The question here is at which pressure the product of resistivity and mean free path of AlCo (CsCl type) reaches 16.606 ×10⁻¹⁶ Ω m², within 0.010 ×10⁻¹⁶ Ω m². We answer it with PBE calculations in Quantum ESPRESSO 7.5. Runs can be done at 0, 1.5, 3 and 6 GPa, but not at any setting in between or beyond.

We start at 0 GPa and get 16.713 ×10⁻¹⁶ Ω m². Starting at one end of the range gave a value above what we want. From here the search can only go one way, so we try 1.5 GPa. The result is 16.662 ×10⁻¹⁶ Ω m².

Drawing a straight line through the last two points puts the target near 3.1 GPa, so we run at 3 GPa, the closest setting available, and get 16.604 ×10⁻¹⁶ Ω m². The run at 3 GPa gives 16.604 ×10⁻¹⁶ Ω m², which meets the target, so we stop after three runs.